Choice of a crystal among nitrogen-doped crystals that contain oxygen by gap between filled and empty levels

Which of 13 nitrogen-doped crystals that contain oxygen has a gap between filled and empty levels of 0.89 eV, within 0.04 eV? The gap between filled and empty levels is calculated with PBEsol in the unnamed code, one candidate at a time. From earlier calculations, the candidates have the following values of change in volume per atom:

```
candidate    crystal structure                     defect  change in volume (%)
SiGeO4                    P2_1  N-doped, cell of 24 atoms                  0.61
Ga2O3                     C2/m  N-doped, cell of 30 atoms                  0.77
Sc2AlGaO6                   Cm  N-doped, cell of 40 atoms                  0.62
HfO2                      Pbca  N-doped, cell of 48 atoms                  0.29
InCu7O4                   C2/m  N-doped, cell of 24 atoms                 −1.97
BaSrCa2Sb2O               I4mm  N-doped, cell of 35 atoms                  0.22
Ba2LaRuO6                  R-3  N-doped, cell of 30 atoms                  0.35
MgZn3O4                  P-4m2  N-doped, cell of 32 atoms                 −0.11
MgVO3                     Cmcm  N-doped, cell of 40 atoms                  0.01
CsBe2BO3F2                 R32  N-doped, cell of 36 atoms                  0.52
Ni2SiO4                 spinel  N-doped, cell of 28 atoms                 −0.33
CaFe2Si4O12                 C2  N-doped, cell of 38 atoms                 −2.26
SnO2                  P4_2/mnm  N-doped, cell of 48 atoms                  0.50
```

Among nitrogen-doped crystals that contain oxygen, a larger change in volume per atom has mostly gone with a larger gap between filled and empty levels in earlier results, and the search uses this as a guide.

The first candidate is N-doped Ni2SiO4, with a gap between filled and empty levels of 0.00 eV. The result is too low. A crystal with a larger change in volume per atom follows, N-doped Ga2O3 at 0.77 %, and gives 1.11 eV. Drawing a straight line through the last two results gives a change in volume per atom of about 0.55 %. N-doped CsBe2BO3F2, with 0.52 %, lies nearest and yields 1.34 eV. Against the rule of thumb, N-doped CsBe2BO3F2 moved the result away from the target. The change in volume per atom alone does not decide the outcome. Since the value lies above the target, N-doped MgZn3O4 is chosen next for its smaller change in volume per atom of −0.11 %. It yields 0.00 eV. The last two results, joined by a straight line, call for a change in volume per atom near 0.31 %. Among those left, N-doped HfO2 (0.29 %) is closest. It gives 0.44 eV. Too low, so the search moves to a larger change in volume per atom. The choice is N-doped SnO2, with 0.50 %, which gives 0.89 eV. Its result meets the target of 0.89 eV within the tolerance, and the search among the crystals ends.